### Finding the strain along [100] under uniaxial stress at which Ta2WGe6 (C222) reaches a target volume per atom

To find the strain along [100] under uniaxial stress that brings the volume per atom of Ta2WGe6 (C222) to 15.83 Å³ (tolerance 0.02 Å³), we ran a series of PBE calculations in VASP. Only the settings -4.5, -3, -1.5 and 0 % are accessible in the present set of runs.

At 0 %, the initial calculation yields 16.11 Å³. At this stage the result was too high. It is known that stretching a crystal usually gives it more volume, so -1.5 % was chosen next, giving 15.96 Å³. At -3 %, the setting closest to the linear estimate of -2.8 %, the result is 15.83 Å³. This lies within the tolerance, and the search for 15.83 Å³ ended after three runs.